Calculations with RPBE+D3 in GPAW are used to find, among 8 films with (100) faces, one whose electron affinity equals 1.4 eV within 0.1 eV. One candidate is calculated at a time. All calculations start from structures previously relaxed with PBE. For reference, the band gaps of the candidates, taken from earlier calculations, are as follows.

\begin{tabular}{lrrr}
\hline
candidate & crystal structure & film & band gap (eV) \\
\hline
Ga2O3(100) & – & 12 Å, Ga at the surface & 2.08 \\
Au4N3F3(100) & C2 & 13.4 Å & 0.16 \\
Ga5Sb2As2P(100) & Imm2 & 8.3 Å & 1.04 \\
AlGa3O6(100) & – & 12 Å, Al at the surface & 2.45 \\
Cs2TeC2SN2(100) & – & 8 Å, Te at the surface & 3.52 \\
Al2GaAs2P(100) & Imm2 & 8.0 Å & 1.29 \\
Ga3InO6(100) & – & 12 Å, In at the surface & 2.10 \\
CsCSN(100) & – & 8 Å, S at the surface & 4.00 \\
\hline
\end{tabular}

The choice of candidate is guided by earlier results for films with (100) faces: where the band gap is larger, the electron affinity is mostly smaller.

Calculated first, Ga5Sb2As2P(100) has an electron affinity of 3.7 eV.

As the result exceeds the target, the next candidate should have a larger band gap. Cs2TeC2SN2(100), with 3.52 eV, yields 1.6 eV.

A linear estimate from the last two results places the target near a band gap of 3.76 eV. The closest remaining candidate is CsCSN(100), at 4.00 eV, which yields 1.4 eV.

With this result the target of 1.4 eV is met within the tolerance, and this crystal is therefore the answer.